For TiRu (CsCl type), the density depends on pressure. The aim is a value of 8.596 g/cm³, within 0.010 g/cm³. The calculations are done with MACE-MPA-0 in MACE. The settings at which a calculation may be performed are restricted to 0, 1.5, 3, 4.5 and 6 GPa.

At 0 GPa, the first run yields 8.491 g/cm³.

So far the result was too low. It is known that pressure raises the density. That pointed to 1.5 GPa as the next setting. The run gave 8.545 g/cm³.

A linear estimate puts the target near 2.9 GPa. The nearest setting available is 3 GPa. There the result is 8.597 g/cm³.

The target is met within the tolerance. That ends the search after three runs.